Using LDA in CP2K, the band gap is calculated for candidates from a set of 14 crystals of space group Cmc2_1, one after another, until one reaches 2.173 eV within 0.200 eV. From earlier calculations, the formation energy is known for every candidate. The values are shown below.

\begin{tabular}{lr}
\hline
candidate & formation energy (eV/atom) \\
\hline
Si2N2O & -1.9638 \\
Si3SnC2 & 0.3374 \\
MgZrTiO5 & -3.3855 \\
Si5C & 0.2981 \\
Ti2N2O & -2.1231 \\
ZrTe2 & -0.9304 \\
GaIn2N3 & -0.3941 \\
GaInSeS2 & -0.6958 \\
Mg3TeSe2 & -1.0526 \\
Si5Ge & 0.1162 \\
Ge2N2O & -0.9035 \\
Al2O3 & -3.2070 \\
Si5Sn & 0.1929 \\
Ag2SiTe3 & 0.0046 \\
\hline
\end{tabular}

Among crystals of space group Cmc2_1, a higher formation energy has mostly gone with a smaller band gap in earlier results, and the search makes use of this. Starting with Ag2SiTe3, the search obtains a band gap of 0.474 eV. Because the last result is too low, the search moves to a crystal with a lower formation energy, namely Mg3TeSe2 (-1.0526 eV/atom). The result is 2.217 eV. That result is within the tolerance, so this is the crystal that was sought.